The task is to find, among 11 crystals of three elements, a crystal whose minimum direct gap is 4.7 eV to within 0.2 eV. Each candidate is calculated in turn with G0W0@PBE, using VASP. Before these calculations, all structures were relaxed with a different method, PBEsol.

We can use the mean atomic mass, which is already known for all candidates, and which the table below lists.

```
candidate,mean atomic mass (u)
In2BP3 (I-4m2),55.6
CsPbI3 (P4/mbm),144.2
Cu2CN2 (I4/mmm),33.4
CsGeBr3 (R3m),89.1
Ba2SnO4 (I4/mmm),65.3
YCuO2 (R-3m),46.1
NbCoSn (half-Heusler),90.2
LiGaO2 (R-3m),27.2
NaLiS (P6_3/mmc),20.7
GaAl3N4 (Pm),25.8
HfTiS4 (Pc),59.1
```

We can guide the search with a trend seen in earlier results for crystals of three elements: where the mean atomic mass is higher, the minimum direct gap is mostly smaller.

We start with CsPbI3, whose minimum direct gap comes out as 2.1 eV. Because the value is below the target, we look for a lower mean atomic mass and take NbCoSn (90.2 u). Its result is 1.6 eV. Against our expectation, the result for NbCoSn moved away from the target, a reminder that the mean atomic mass is only a rough guide. The search continues. Since we are below the target, the next candidate should have a lower mean atomic mass. We choose Cu2CN2, whose mean atomic mass is 33.4 u, and get 1.9 eV. That falls short of the target, so we move to NaLiS, which has a lower mean atomic mass of 20.7 u. The calculation gives 4.8 eV. This matches the target of 4.7 eV, so the search stops after four runs.